Among 11 films that contain scandium, I looked for one with an electron affinity of 3.39 eV within 0.10 eV, calculating the electron affinity with PBEsol in VASP 6.6.1 for one candidate at a time. Table 1 lists the band gap of each candidate, taken from earlier calculations.

```
candidate            crystal structure                     film  band gap (eV)
YScIn2N4(11-20)                   R-3m                    6.7 Å            0.3
Sc2Al5Ga3N10(11-20)                  –   8 Å, Sc at the surface            2.3
Sc2SeC(11-20)                      R3m                    5.6 Å            0.7
ScTaO4(010)                        P-1                   15.3 Å            2.5
ScAl3N4(010)                        Cm                    6.4 Å            2.5
Sc2Al8O15(0001)                      –  11 Å, Sc at the surface            2.0
Li2ScBiS4(010)                    C2/m                    5.7 Å            0.7
ScInSe3(11-20)                P6_3/mmc                    8.6 Å            1.1
ScInN2(010)                         Cm                    7.1 Å            1.3
ScAl2P3(11-20)                   P-6m2                    3.6 Å            0.5
Y2ScInN4(11-20)                   R-3m                    5.0 Å            0.3
```

For films that contain scandium, previous results indicate that the electron affinity is mostly smaller when the band gap is larger. This guided my selection. My first calculation was for ScInSe3(11-20), giving 4.19 eV. That is too high. Moving to a larger band gap, I calculated Sc2Al8O15(0001), whose band gap is 2.0 eV, and found 1.03 eV. A linear estimate from the last two results places the target near a band gap of 1.3 eV. The nearest remaining candidate is ScInN2(010), with 1.3 eV, which gave 3.23 eV. The search did not yield a crystal with the target value of 3.39 eV. From the trend in my results and the rule I followed, the band gap of such a crystal should lie between 1.1 eV and 1.3 eV, but no candidate that I have not yet computed falls there. The closest was ScInN2(010), with 3.23 eV.